The task was to find the strain along [001] under uniaxial stress that brought the transverse strain of BeCd4Te3Se2 (Cm) to −0.78 %, within 0.08 %. Each run was an r2SCAN calculation done in VASP. We could only run calculations at -2, -1, +1 and +2 %, so we limited the search to these settings.

As a starting point we chose +1 %. The result was −0.39 %. At this point the value was too high. We knew that a crystal that is stretched in one direction usually shrinks across it, so we chose +2 % as the next setting, on the side that this pointed to. It gave −0.77 %. This was within the tolerance, so the search stopped here.